## Searching crystals that contain phosphorus for a given density

Which of 12 crystals that contain phosphorus has a density of 4.83 g/cm³? A deviation of up to 0.08 g/cm³ is accepted. The density is computed with GFN1-xTB in tblite 0.8.0, for one crystal after another.

For all candidates, the mean atomic mass is known in advance. It is listed in the following table.

```
candidate           mean atomic mass (u)
Al3GaIn3P7 (R3m)                    50.9
AlIn4As2P3 (Cm)                     72.9
Al7GaAs4P4 (Pmm2)                   42.6
AlB4As2P3 (R3m)                     31.3
AlGa3SbAsP2 (Amm2)                  61.8
AlB3P2N2 (P-6m2)                    18.7
In8As5P3 (Pm)                       86.6
Al3In2As4P (Imm2)                   64.1
In2AsP (P3m1)                       83.9
Ga3InAs2P2 (Cm)                     67.0
Al5In2P7 (R3m)                      41.5
AlGaIn2P4 (I-4)                     56.3
```

Among crystals that contain phosphorus, a higher mean atomic mass mostly goes with a higher density. The search uses this to choose the next candidate.

Candidate one is AlB4As2P3. It yields 3.68 g/cm³. The target is higher than this result. The next choice is AlGaIn2P4, whose mean atomic mass is higher, at 56.3 u. It gives 3.92 g/cm³. Since the value is too low, the next crystal needs a higher mean atomic mass. In2AsP has a mean atomic mass of 83.9 u. Its calculated value is 5.11 g/cm³. Fitting a straight line to the last two results gives a mean atomic mass of about 77.4 u. Of the candidates left, AlIn4As2P3 is closest, with 72.9 u. It yields 4.73 g/cm³. The interval for the wanted mean atomic mass is now bounded by 72.9 u and 83.9 u. This interval follows from the results so far and the search rule. No untried candidate lies inside it, so the search ends here. In total, four runs were made. The nearest value came from AlIn4As2P3, at 4.73 g/cm³.